## Which of the crystals that contain arsenic meets the density requirement

We calculate the density of 12 crystals that contain arsenic one by one with rev-vdW-DF2 in VASP 6.6.1 until one lands within 0.20 g/cm³ of 4.39 g/cm³.

Below, the table shows the mean atomic mass already available for all candidates.

| candidate | structure | mean atomic mass (u) |
|---|---|---|
| B8AsN7 | Fmm2 | 16.22 |
| W2As2IBr | Pm | 120.72 |
| GaBAsN | Amm2 | 42.37 |
| Sb4As2Te3Se | Cm | 109.87 |
| Pb3AsPO8 | R3m | 65.81 |
| TaPb2AsO6 | Pmm2 | 76.63 |
| InBSbAs | R3m | 80.58 |
| In2B2AsN3 | P-6m2 | 46.03 |
| PbAs2Se5C | P3m1 | 84.88 |
| CuAs2O4 | P4_2/mbc | 39.63 |
| GePbAs2 | R3m | 107.42 |
| Ga2B2AsN3 | P-6m2 | 34.75 |

For crystals that contain arsenic, earlier results link a higher mean atomic mass to a higher density in most cases, and the search follows this trend.

The first calculation, for GePbAs2, returns a density of 5.80 g/cm³. To bring the value down, we pick a crystal with a lower mean atomic mass, PbAs2Se5C at 84.88 u. It gives 6.42 g/cm³. Against expectation, PbAs2Se5C shifts the result away from the target. We conclude that mean atomic mass alone does not control it and continue. To bring the value down, we pick a crystal with a lower mean atomic mass, In2B2AsN3 at 46.03 u. It gives 5.66 g/cm³. That is too high, so the next candidate has a lower mean atomic mass: B8AsN7, at 16.22 u. It gives 2.70 g/cm³. From the last two results, a linear estimate gives a mean atomic mass of about 33.24 u. The closest candidate left is Ga2B2AsN3 (34.75 u), which gives 4.09 g/cm³. The straight line through the two latest results hits the target near a mean atomic mass of 38.75 u. CuAs2O4, at 39.63 u, is the nearest remaining choice and returns 4.40 g/cm³. This crystal meets the target of 4.39 g/cm³, so the search ends after six runs.